### Screening crystals that contain bromine by minimum direct gap

One at a time, 12 crystals that contain bromine are calculated with LDA in ABINIT 10.8.3 until one reaches a minimum direct gap of 1.655 eV, within 0.100 eV. All calculations use structures previously relaxed with r2SCAN. The table lists the known mean atomic mass of each candidate.

| candidate | structure | mean atomic mass (u) |
|---|---|---|
| CsPbBr3 | cubic perovskite | 116.0 |
| K2PtBr6 | Fm-3m | 83.6 |
| K2SeBr6 | Fm-3m | 70.7 |
| Tl3SbBr6 | Fm-3m | 121.4 |
| Cs2SnPbBr2Cl4 | I4/mmm | 89.3 |
| Cs2Ba2Br3Cl3 | Pmm2 | 88.7 |
| Cs2Pb2Br3Cl3 | Pmm2 | 102.6 |
| TlPbI2Br | Pmmm | 149.1 |
| CsAsBr4 | Cmmm | 87.9 |
| KBrO3 | R3m | 33.4 |
| CsGeBr3 | cubic perovskite | 89.1 |
| Cs2BaSnBr2Cl4 | I4/mmm | 82.3 |

Earlier results for crystals that contain bromine show that a higher mean atomic mass mostly goes with a smaller minimum direct gap. This guides the choice. The first run, on Tl3SbBr6, yields 0.797 eV. The value falls short of the target, which points to a lower mean atomic mass. Cs2Pb2Br3Cl3, with 102.6 u, gives 1.696 eV. The target is met by Cs2Pb2Br3Cl3, at 1.696 eV, after two runs.